# Selection by band gap among films with (110) faces that contain oxygen

Of 14 films with (110) faces that contain oxygen, the one whose band gap equals 2.488 eV to within 0.100 eV is to be identified. Calculations are done singly, with PBEsol using Quantum ESPRESSO 7.5.

The mean nearest-neighbour distance of each candidate is known from earlier calculations and is listed below.

```
candidate,crystal structure,film,mean nearest-neighbour distance (Å)
TaNO(110),P2_1/c,10.5 Å,1.9885
Ba2YTaO6(110),Fm-3m,6.0 Å,2.1051
Mg2P2O7(110),C2/m,5.0 Å,1.6262
ZnCdO2(110),P4/mmm,9.1 Å,2.1653
MgZnO2(110),P4/mmm,4.2 Å,2.1091
TiO2(110),rutile,9.8 Å,1.8828
Cd2As2O7(110),C2/m,5.5 Å,1.8068
NbO(110),Pm-3m,6.9 Å,1.9835
LiInO2(110),I4_1/amd,9.2 Å,1.9979
Al2O3(110),C2/m,11.3 Å,1.7590
RuO2(110),Pa-3,6.8 Å,1.8884
Si2N2O(110),Cmc2_1,9.4 Å,1.6550
LaO(110),rock salt,7.2 Å,2.4354
Zn3SO2(110),Cmc2_1,15.3 Å,2.0109
```

In earlier work on films with (110) faces that contain oxygen, crystals with a larger mean nearest-neighbour distance have mostly shown a smaller band gap. The next candidate is chosen with this in mind.

1. The search began with Cd2As2O7(110). Its band gap came out as 2.058 eV.
2. Too low. Following the rule of thumb, Si2N2O(110) was chosen next for its smaller mean nearest-neighbour distance of 1.6550 Å, and it gave 3.644 eV.
3. A linear estimate from the last two results placed the target at a mean nearest-neighbour distance of about 1.7656 Å. The nearest candidate left was Al2O3(110) (1.7590 Å), which gave 2.737 eV.

The search ends here without a match. On the results so far and the rule that guided the search, the wanted crystal should have a mean nearest-neighbour distance between 1.7590 Å and 1.8068 Å, yet none of the untried candidates falls in that range. The closest result was that of Al2O3(110), at 2.737 eV.